# Choosing a crystal with a set formation energy from a group of crystals that contain barium

I wanted to find out which of 9 crystals that contain barium had a formation energy of −2.833 eV/atom, within 0.070 eV/atom. The candidates were calculated one at a time with MACE-MPA-0 in MACE. Earlier calculations had given the volume per atom for each candidate, as shown in the following table.

| candidate | volume per atom (Å³) |
|---|---|
| Ba2HfTiO6 (Pmm2) | 14.2 |
| BaZr2SnO6 (P4/mmm) | 15.1 |
| BaIrPbO4 (I4mm) | 15.4 |
| KBa2Nb3O9 (P-3m1) | 14.0 |
| BaBiO3 (R-3) | 17.2 |
| BaSrTi2O6 (I4mm) | 12.9 |
| BaZr2PbO6 (I-42m) | 15.0 |
| BaPb5 (P6/mmm) | 33.9 |
| BaSrPb2S4O16 (Pm) | 14.3 |

Earlier results showed a trend for crystals that contain barium: those with a larger volume per atom mostly had a higher formation energy. This guided which candidate was tried.

1. For the first candidate, BaBiO3, the formation energy was −1.979 eV/atom.
2. This was too high, so a crystal with a smaller volume per atom was chosen next: BaSrTi2O6, whose volume per atom was 12.9 Å³. It gave −3.255 eV/atom.
3. A linear estimate based on the last two results gave a volume per atom of about 14.3 Å³. The closest remaining candidate, BaSrPb2S4O16 at 14.3 Å³, gave −2.018 eV/atom.
4. From a straight line through the last two results, the target corresponded to a volume per atom of about 13.4 Å³. Among the candidates left, KBa2Nb3O9 was nearest at 14.0 Å³. Its result was −2.832 eV/atom.

This was the crystal that was being looked for, so the search ended.